A crystal with a chosen elastic constant C13 among crystals that contain lanthanum

Candidates from a set of 10 crystals that contain lanthanum are calculated one at a time with MACE-MPA-0 in MACE, until one shows an elastic constant C13 of 41.6 GPa within 4.0 GPa. Earlier calculations provide the formation energy for every candidate, as the following table shows.

| candidate | structure | formation energy (eV/atom) |
|---|---|---|
| Cs2NaLaCl6 | P4/mmm | -2.2312 |
| LaAl2Ga5O12 | R3 | -2.4077 |
| KLaTi2O6 | P4/mmm | -3.2014 |
| LaYTi2O6 | P4/mmm | -3.2391 |
| LaNbSi2O8 | I-4m2 | -2.9185 |
| LaYRu6B4 | P6/mmm | -0.4292 |
| La2Al8Ni | P4/mmm | -0.3626 |
| KLaZnH6 | P3m1 | -0.3160 |
| LaPdBiSb | P4/nmm | -0.8653 |
| LaLuAl2O6 | P4/mmm | -3.3734 |

For crystals that contain lanthanum, earlier results link a higher formation energy to a lower elastic constant C13 in most cases, which directs the search. For LaAl2Ga5O12, the first candidate, we obtain an elastic constant C13 of 102.2 GPa. Since the result is too high, the next candidate has a higher formation energy. For LaPdBiSb (-0.8653 eV/atom), we obtain 43.7 GPa. This crystal meets the requirement, and no further candidates need checking.